# Finding the biaxial strain in the (10-10) plane at which HfZn2SnO6 (R3) reaches a target minimum direct gap

The task is to bring the minimum direct gap of HfZn2SnO6 (R3) to 4.326 eV, within 0.010 eV, by changing the biaxial strain in the (10-10) plane. Each run is an HSE06@PBE calculation in GPAW. The crystal structures were relaxed beforehand with PBE. We can only run the calculation at -1.6, -0.8, 0, +0.8 and +1.6 %. No other settings are available.

We begin with 0 % and obtain 4.277 eV. The value is too low. We do not yet know the direction, so a second run is made at -1.6 %. The result is 4.367 eV. By a straight line through the last two runs, the target lies near -0.87 %. The nearest setting is -0.8 %. It yields 4.327 eV. The value matches 4.326 eV within the tolerance, and no further run is needed.

The table below lists all runs in the order they were made.

| strain (%) | minimum direct gap (eV) |
|---|---|
| 0 | 4.277 |
| -1.6 | 4.367 |
| -0.8 | 4.327 |